**Biaxial strain in the (0001) plane and the mean nearest-neighbour distance of Al10CoMo (R-3)**

For Al10CoMo (R-3), the biaxial strain in the (0001) plane is varied until the mean nearest-neighbour distance lies within 0.0007 Å of 2.6159 Å. The mean nearest-neighbour distance at each setting is calculated with LDA in CP2K 2026.2. Runs are available only at 0, +0.8, +1.6 and +2.4 %.

The first run, at 0 %, gives 2.6241 Å. The first result, obtained at the outermost setting, exceeds the target. All remaining settings therefore lie in one direction, and the next run, with +1.6 %, gives 2.6179 Å.

From the last two runs, a straight line places the target at roughly +2.12 %, so the nearest available setting, +2.4 %, is run next and gives 2.6145 Å. The target of 2.6159 Å lies between the results for the neighbouring settings +1.6 % and +2.4 %, but neither is within the tolerance. The closest is +2.4 %, with 2.6145 Å. A straight line between the two results reaches the target at about +2.07 %.

The complete set of runs, in the order they were made, appears in the table below.

| strain (%) | mean nearest-neighbour distance (Å) |
|---|---|
| 0 | 2.6241 |
| 1.6 | 2.6179 |
| 2.4 | 2.6145 |